### Looking through crystals that contain magnesium for a crystal with a given minimum direct gap

Using ABINIT 10.8.3 with G0W0@PBE, we go through 11 crystals that contain magnesium, one at a time, to find a minimum direct gap of 3.51 eV within 0.20 eV. Before these calculations, all structures had been relaxed with LDA. The table below gives the known mean atomic mass of each candidate.

| candidate | structure | mean atomic mass (u) |
|---|---|---|
| Mg3SeS2 | P-3m1 | 36 |
| MgZrO3 | P4mm | 33 |
| MgO | rock salt | 20 |
| MgTiO3 | P4mm | 24 |
| MgZnO2 | P-4m2 | 30 |
| MgBe2N2 | P-3m1 | 14 |
| Mg2TeS | P3m1 | 52 |
| MgZnF4 | Cmmm | 28 |
| MgZnO2 | P4/mmm | 30 |
| MgHfO3 | P4mm | 50 |
| MgH2 | rutile | 9 |

Earlier results give us a hint for crystals that contain magnesium. Those whose mean atomic mass is higher mostly have a minimum direct gap that is smaller, so we pick candidates with that in mind. The first candidate is MgO, with a minimum direct gap of 7.65 eV. With the result above the target, the next choice is MgHfO3, which has a higher mean atomic mass of 50 u. Its result is 3.64 eV. That lies close enough to 3.51 eV, so this is the crystal the search was meant to find.